Worked example: choosing among crystals that contain chromium by volume per atom

Which of 12 crystals that contain chromium has a volume per atom of 9.4 Å³, to within 0.3 Å³? We calculate the volume per atom for one candidate at a time, using PBE in VASP. Each candidate is listed below together with its mean atomic mass, which is known beforehand.

```
candidate     structure  mean atomic mass (u)
Cr2CoO4          spinel                    32
Cr21Mo2B6         Fm-3m                    47
HfVCr4            P-3m1                    73
Lu4Cr3Ga16       P4/mmm                    86
CrBiPO           P4/nmm                    77
Ba2Cr2Ir4Ge3       Cmcm                   124
CrAlO3              R3c                    25
KCrF3              C2/m                    30
Cr3Al2CuC         Fd-3m                    41
PrCr9Ge4         I4/mcm                    64
Cr4AlAuS8         F-43m                    49
CrF2           P4_2/mnm                    30
```

Earlier results give a useful hint here. For crystals that contain chromium, a higher mean atomic mass mostly goes together with a larger volume per atom, so we can use the mean atomic mass of each candidate to guide the choice. First we calculate Cr21Mo2B6 and obtain a volume per atom of 10.8 Å³. This is too high, so we turn to a crystal with a lower mean atomic mass: Cr2CoO4, whose mean atomic mass is 32 u. It gives 10.5 Å³. The value lies above the target, so the next candidate should have a lower mean atomic mass. We take CrAlO3, with 25 u, and obtain 9.4 Å³. The result meets the condition, so this is the crystal sought, found after three runs.